# Target bulk modulus within crystals of space group P4/mmm that contain bismuth

The question is which of 8 crystals of space group P4/mmm that contain bismuth has a bulk modulus of 47.7 GPa, within 2.0 GPa. The bulk modulus is calculated for one candidate at a time with r2SCAN in the unnamed plane-wave code.

The table below lists one value per candidate. That value is the volume per atom, taken from earlier calculations.

```
candidate  volume per atom (Å³)
LiBi                      23.89
BaSrBiCl                  38.38
Y2BiSb                    30.72
Gd4BiSbO4                 20.56
EuBi3                     31.22
Gd4BiSbN4                 21.65
YCd4BiO4                  18.34
Li2MgBi                   20.94
```

The choice of candidate follows a rule for crystals of space group P4/mmm that contain bismuth. In earlier results, a larger volume per atom mostly came with a lower bulk modulus. The first candidate is Y2BiSb. Its bulk modulus comes out as 61.0 GPa. The target is lower. Hence BaSrBiCl is tried, whose volume per atom is larger at 38.38 Å³. Its value is 28.7 GPa. A result that is too low calls for a smaller volume per atom. The candidate EuBi3 has 31.22 Å³. It yields 49.0 GPa. This is the crystal sought. The search stops after three runs.